## Searching crystals of three elements for a given effective hole mass

Which of 9 crystals of three elements has an effective hole mass of 0.187 mₑ, to within 0.040 mₑ? We calculate the effective hole mass for one candidate at a time, using vdW-DF3-opt2 in Quantum ESPRESSO.

The minimum direct gap of every candidate is already known from earlier calculations, and the values are collected in the following table.

```
candidate         minimum direct gap (eV)
Ge2As2O (Cmc2_1)                      0.7
AlGeTe3 (P-31m)                       1.0
Ge3Te2Se (P3m1)                       0.6
SiPb2O4 (I4/mmm)                      2.1
Zn2BeS3 (Imm2)                        2.8
ZnMoO4 (I4_1/a)                       1.8
ZnSn3O4 (Amm2)                        2.0
MgSc2Se4 (R-3m)                       1.9
Si5SnN8 (I-4)                         3.3
```

Earlier results for crystals of three elements show that those with a larger minimum direct gap mostly have a larger effective hole mass, and we use this to guide the choice among the candidates. For AlGeTe3, our first candidate, the result is 0.308 mₑ. This is too high, so we turn to a crystal with a smaller minimum direct gap: Ge2As2O, whose minimum direct gap is 0.7 eV. It gives 0.336 mₑ. The result for Ge2As2O moved away from the target, against the rule of thumb, so the minimum direct gap is not all that counts. We continue the search. Since the result is too high, we choose Ge3Te2Se, whose minimum direct gap of 0.6 eV is smaller. The calculation gives 0.204 mₑ. This crystal is therefore the one we were looking for.